For PtS (P4_2/mmc), the thickness of a film with (101) faces is sought at which the mean nearest-neighbour distance comes to 2.282 Å, with a tolerance of 0.001 Å. The runs are PBEsol calculations performed in VASP 6.6.1. Calculations can be carried out only at 9, 12.1, 15.1 and 18.1 Å.

A first calculation at 12.1 Å gives 2.273 Å.

The value falls short of the target. Since one run does not indicate the direction of change, a second calculation is made at 9 Å. It gives 2.261 Å.

The last step was in the wrong direction. A run on the other side, at 15.1 Å, yields 2.277 Å.

The last step was in the correct direction but too small. A further step to 18.1 Å yields 2.282 Å.

The target, 2.282 Å, is thus reached within the tolerance after four runs.

For reference, the runs described above are tabulated below in the sequence in which they were carried out.

```
thickness (Å)  mean nearest-neighbour distance (Å)
12.1                                         2.273
9                                            2.261
15.1                                         2.277
18.1                                         2.282
```